# Locating a crystal of a given band gap among crystals that contain oxygen

We ask which of 8 crystals that contain oxygen has a band gap of 2.0 eV, within 0.2 eV, and calculate the band gap one candidate at a time with PBEsol in the unnamed code. Previous calculations supply the formation energy for each candidate, listed here.

| candidate | structure | formation energy (eV/atom) |
|---|---|---|
| SiO2 | C222_1 | -2.851 |
| Mg2Al3GaO8 | Cm | -2.779 |
| CeSnO4 | P4/nmm | -2.437 |
| LaCuO3 | R-3c | -2.087 |
| Hf3SnO8 | Cmmm | -2.986 |
| Ta2O5 | Cmmm | -2.877 |
| ThZrTiO6 | Cm | -3.488 |
| CeCu2BiSe2O2 | P4mm | -1.286 |

Earlier results for crystals that contain oxygen show that those with a higher formation energy mostly have a smaller band gap. This guides the choice of candidates. For ThZrTiO6, the first candidate, we obtain a band gap of 3.3 eV. Since the value lies above the target, we choose a higher formation energy and calculate Hf3SnO8 (-2.986 eV/atom), which gives 2.1 eV. That matches the target of 2.0 eV, and the search stops after two runs.